Finding the pressure at which the minimum direct gap of AlInCdTe4 (I-4) is 1.189 eV, within 0.010 eV, took several PBEsol calculations in VASP, which I describe below. Bear in mind that the calculations can be set up at 0, 1, 2 and 3 GPa and at no other settings.

The first setting was 1 GPa, with a result of 1.123 eV.

The value was too low. A single run says nothing about the direction, so the second run went to 2 GPa, where the result was 1.057 eV.

Drawing a straight line through the last two results puts the target at roughly 0.0 GPa. The closest setting I could use was 0 GPa, and there the result was 1.183 eV.

Since this lies within the tolerance, the search was complete after three runs.

Here are all the runs I just described, in the order I made them:

| pressure (GPa) | minimum direct gap (eV) |
|---|---|
| 1 | 1.123 |
| 2 | 1.057 |
| 0 | 1.183 |